The strain along [11-20] under uniaxial stress is sought at which ZnGeO3 (R3c) has a uniaxial stress of 3.06 GPa, within 0.60 GPa, using calculations with PBEsol in the unnamed code. Calculations are available only at -2, -1, +1 and +2 %.

The search starts at -2 %, which gives -6.14 GPa. It is known that more stretching needs more tensile stress. As the current value is too low, the next run uses -1 % and gives -3.07 GPa. A straight line through the last two runs reaches the target at about +1.0 %. The nearest available setting, +1 %, gives 3.01 GPa. This falls within the tolerance, which concludes the search.